We have 9 crystals of four elements, and we want to find one with a formation energy of -0.216 eV/atom, within 0.020 eV/atom. The formation energy is calculated with PBE+rVV10L in VASP, one candidate at a time.

Here are the candidates together with their mean nearest-neighbour distances, taken from earlier calculations.

```
candidate          mean nearest-neighbour distance (Å)
CaLi4CdGe2 (R-3m)                                 2.73
YAlInN3 (P3m1)                                    2.25
SnBiSbTe4 (R3m)                                   3.10
TiRuPb2O6 (I4/m)                                  2.11
TiWTe2Se2 (P3m1)                                  2.62
YGaInN3 (P3m1)                                    2.29
Hf2NbWGe8 (Pmmm)                                  2.79
CaLi4CdSn2 (R-3m)                                 2.85
CaLi4CdSi2 (R-3m)                                 2.70
```

When we choose among the candidates, a pattern from earlier results helps. In crystals of four elements, those with a larger mean nearest-neighbour distance mostly also have a higher formation energy.

We start with Hf2NbWGe8, whose formation energy comes out as -0.242 eV/atom. Since the value is too low, a crystal with a larger mean nearest-neighbour distance is chosen next. This is CaLi4CdSn2, with 2.85 Å, and it gives -0.399 eV/atom. The result for CaLi4CdSn2 does not follow the rule of thumb and moves away from the target. So we should not rely on the mean nearest-neighbour distance alone. The search continues. Since the value is too low, a crystal with a larger mean nearest-neighbour distance is chosen next. This is SnBiSbTe4, with 3.10 Å, and it gives -0.220 eV/atom. Because this result is within the tolerance, this crystal is the one we were looking for.